The question is which biaxial strain in the (001) plane brings the volume per atom of Cs2AgBiBr6 (Fm-3m) to 34.53 Å³ within 0.08 Å³. It is answered by runs with PBEsol in VASP. Results can be obtained at -1.2, 0, +1.2 and +2.4 % only.

The first run, at 0 %, gives 35.01 Å³.

So far the value is too high. It is known that stretching a crystal usually gives it more volume. This points to -1.2 % as the next setting. The result is 34.49 Å³. This meets the target of 34.53 Å³. The search took two runs.